Which share of As replaced by P gives the wanted lattice parameter a for AlInAs2 (P-4m2)

I look for the share of As replaced by P that gives AlInAs2 (P-4m2) a lattice parameter a of 4.04 Å, within 0.01 Å. Method: PET-OMAD-S, run in UPET. I have no settings other than 0, 25, 50, 75 and 100 % to work with.

I start at 50 %. It gives 4.07 Å. The result is too high. With only one point I do not know which way to move, so I run 0 %: 4.15 Å. Drawing a straight line through the last two results, I expect the target at about 69 %. At 75 %, the nearest setting, the result is 4.04 Å. This result is within the tolerance, so no further runs are needed.